Problem: find the biaxial strain in the (001) plane for which the density of NbO2 (I4_1/a) is 5.903 g/cm³, within 0.010 g/cm³. Method: calculations with PBEsol, carried out in VASP. Keep in mind that the crystal can be computed at -1.5, -0.75, 0, +0.75 and +1.5 % only.

At 0 %, the first calculation gives 6.012 g/cm³.
The value so far is too high. Since stretching a crystal usually lowers its density, the next setting to try is +0.75 %, which gives 5.959 g/cm³.
A straight line through the last two runs reaches the target at about +1.54 %. The nearest available setting is +1.5 %, which gives 5.909 g/cm³.
The search is therefore complete after three runs, with the result within the tolerance.